## Searching crystals that contain lithium for a chosen formation energy

Which of 16 crystals that contain lithium has a formation energy of -2.559 eV/atom, within 0.100 eV/atom? We calculate the formation energy of one candidate at a time with PBE in the unnamed plane-wave code.

The mean atomic mass of every candidate is already known, as the table below lists.

| candidate | structure | mean atomic mass (u) |
|---|---|---|
| Li2TiCoO4 | P-1 | 23.08 |
| KLiNbSbO6 | R3 | 35.67 |
| Sr3CaLiGaAs4 | Cm | 67.93 |
| Na3Li5Se4 | P-43m | 34.96 |
| Li2PdO2 | C2 | 30.46 |
| BaLiPrTeO6 | F-43m | 50.88 |
| LiZrNbCo | Pmm2 | 62.50 |
| LiZrNbAu | Pmm2 | 97.01 |
| Li2SiO3 | Cmc2_1 | 14.99 |
| Li2Pd2PtSN8 | C2/m | 40.42 |
| LiTa2HO6 | R3 | 46.58 |
| LiInTeSe | P3m1 | 82.08 |
| LiSbSeS | Pm | 59.93 |
| Na4Li2MnCl8 | I4/mmm | 29.63 |
| K2NaLiAu4S4 | Imm2 | 85.35 |
| Li2PbSb2O7 | I4/mmm | 48.05 |

In earlier results for crystals that contain lithium, candidates whose mean atomic mass is higher mostly have a formation energy that is higher. This guides which one the search tries.

The search starts with Li2Pd2PtSN8. Its formation energy is 0.795 eV/atom. To bring the value down, we try Li2SiO3, with a mean atomic mass of 14.99 u, which is lower. It returns -2.536 eV/atom. This crystal fits the target, and the search finishes after two runs.